The question here is at which pressure the volume per atom of BaAl4 (I4/mmm) reaches 22.09 Å³, within 0.07 Å³. We answer it with calculations using r2SCAN in VASP. Calculations are available only at the following settings: 0, 1, 2 and 4 GPa.

We start at 2 GPa, which gives 22.75 Å³. We know that pressure lowers the volume per atom. With the value too high, the next run uses 4 GPa and gives 22.07 Å³.

That is close enough to the target of 22.09 Å³, and the search ends after two runs. An interpolation between the runs suggests that exactly 22.09 Å³ corresponds to about 3.94 GPa.